VO2 (C2/m): volume per atom against biaxial strain in the (100) plane

Problem: find the biaxial strain in the (100) plane for which the volume per atom of VO2 (C2/m) equals 12.178 Å³ within a tolerance of 0.020 Å³. Calculations use MACE-MPA-0 in MACE 0.3.16. Consider only -1, 0, +1 and +2 %, since runs at any other setting are not possible here.

The first run, at 0 %, gives 12.043 Å³.

The value so far is too low. Since stretching a crystal usually gives it more volume, the next setting is +1 %. It gives 12.175 Å³. This lies within the tolerance, and the search ends.